Which of 8 crystals that contain indium has a formation energy of −1.955 eV/atom, within 0.020 eV/atom? To answer this, the formation energy is computed with RPBE, using VASP, for one candidate at a time. The following table summarizes the mean nearest-neighbour distance of the candidates, as obtained in earlier calculations.

```
candidate,structure,mean nearest-neighbour distance (Å)
GaInSb2,R3m,2.7724
Al5InP6,P31m,2.4095
GaInSe2,P4/mmm,2.9033
VInSi2O8,I-4m2,1.7230
ScAl2InN4,R3m,2.1652
GaInSb2,P3m1,2.7765
GaInTe2,P4/mmm,3.0849
InP,zinc blende,2.6051
```

For crystals that contain indium, earlier results show a general trend: where the mean nearest-neighbour distance is larger, the formation energy is mostly higher. This trend guides the choice. The first calculation is made for Al5InP6 and yields −0.551 eV/atom. Since the result is above the target, a crystal with a smaller mean nearest-neighbour distance is chosen next. This is VInSi2O8, whose mean nearest-neighbour distance is 1.7230 Å, and its result is −1.948 eV/atom. Since this result is within the tolerance of the target value, the search among the candidates is complete.